Selecting films with (100) faces by ionisation energy

This entry seeks, among 12 films with (100) faces, one with an ionisation energy of 7.122 eV, within 0.100 eV. The ionisation energy is calculated for one candidate at a time with PBEsol in Quantum ESPRESSO. Structural relaxation preceded these calculations and was done with PBE. Known values of the band gap from earlier calculations are collected for all candidates here.

| candidate | crystal structure | film | band gap (eV) |
|---|---|---|---|
| Pb3TeSe2(100) | Immm | 8.9 Å | 0.79 |
| RbAlF4(100) | P4/mbm | 10.4 Å | 5.95 |
| Cd3TeSeS(100) | Imm2 | 8.9 Å | 1.10 |
| In3SbP2(100) | Imm2 | 8.7 Å | 1.00 |
| TiO2(100) | – | 9 Å, O at the surface | 2.41 |
| SnPbSe2(100) | P4/nmm | 8.7 Å | 0.79 |
| CO2(100) | P4_12_12 | 4.1 Å | 4.71 |
| ZrO2(100) | Pca2_1 | 8.0 Å | 3.68 |
| Al5AsP3N(100) | – | 8 Å, N at the surface | 1.22 |
| LaNbSi2O8(100) | I-4m2 | 10.4 Å | 2.38 |
| Al2O3(100) | – | 12 Å, Al at the surface | 4.22 |
| AlNO4(100) | I-4 | 9.2 Å | 2.75 |

In earlier results for films with (100) faces, crystals whose band gap is larger mostly had a higher ionisation energy. The search follows this rule within the family.

The first candidate is CO2(100), with an ionisation energy of 8.066 eV.

Too high a value calls for a smaller band gap. The candidate ZrO2(100), with 3.68 eV, is calculated next and gives 7.181 eV.

This crystal matches the target of 7.122 eV and is the one that was looked for. The search ends after two runs.